### Finding the thickness of a film with (001) faces that gives VPt2 (Immm) a wanted density of states near the Fermi level

Here we search for the thickness of a film with (001) faces that gives VPt2 (Immm) a density of states near the Fermi level of 1.33 states/eV per atom, within 0.04 states/eV per atom, using PBE in VASP 6.6.1. The choice is limited to 4.2, 8.4, 12.6 and 16.8 Å, the only settings at which runs can be made.

A first run at 12.6 Å gives 1.17 states/eV per atom. This is below the target, but one point does not give a direction. A second run at 4.2 Å gives 1.88 states/eV per atom. Since the target falls between the runs at 4.2 Å and 12.6 Å, the next run is at 8.4 Å, in between: 1.30 states/eV per atom. That is close enough to the target of 1.33 states/eV per atom, and we are done after three runs.